## Finding the pressure that gives RbKAu2 (Heusler) the wanted density

I wanted to find the pressure at which RbKAu2 (Heusler) had a density of 7.756 g/cm³, to within 0.040 g/cm³, and ran optB88-vdW calculations in SIESTA 5.4.2 to find it. I was limited to runs at 0, 1, 2, 3 and 4 GPa, so no intermediate settings were tried.

The first run, at 0 GPa, gave 7.024 g/cm³.

Since pressure raises the density and the current value was too low, the next run went to 2 GPa. That run gave 7.513 g/cm³.

From a linear estimate based on the last two runs, the target lay at about 3.0 GPa. I used 3 GPa, the nearest setting available, and got 7.729 g/cm³.

With that run inside the tolerance, the search was complete after three runs.